Among 9 crystals that contain iron, we seek one with a mean nearest-neighbour distance of 2.527 Å (within 0.030 Å). Candidates are calculated singly, with PBE in VASP 6.6.1, until one meets this. For each candidate we already know the mean atomic mass, as listed below.

| candidate | structure | mean atomic mass (u) |
|---|---|---|
| FePtSb | P-62m | 124 |
| MnFePd2 | Pmmm | 81 |
| TiFeO3 | R-3 | 30 |
| GaFe3O6 | R3 | 33 |
| FeGe | P6/mmm | 64 |
| VFe2Sn | Ama2 | 70 |
| MnFeNi3Pd3 | P-4m2 | 76 |
| BaFe2As2 | I4/mmm | 80 |
| FeCuPt2 | P4/mmm | 127 |

Earlier results for crystals that contain iron show that those with a higher mean atomic mass mostly have a larger mean nearest-neighbour distance. This guides the choice of the next candidate.

First, FeGe is calculated, giving 2.480 Å. That is too low, so the next candidate is a crystal with a higher mean atomic mass: MnFeNi3Pd3, whose mean atomic mass is 76 u. It gives 2.624 Å. The last two results, taken on a straight line, point to a mean atomic mass of about 68 u. We therefore take VFe2Sn, whose mean atomic mass of 70 u is nearest, and obtain 2.518 Å. Since this agrees with 2.527 Å, the crystal sought has been found, after three runs.